At which strain along [0001] under uniaxial stress does the volume per atom of LuAlGa2O6 (R3) reach 10.61 Å³, within 0.01 Å³? Calculations with PBE in VASP 6.6.1 answer this. We can run at -2, -1, 0, +1 and +2 % and at no other setting.

The first run, at 0 %, gives 10.54 Å³. With the value too low and given that stretching a crystal usually gives it more volume, the search continues at +1 %: 10.61 Å³. That is within tolerance, so no further run is needed. The search took two runs.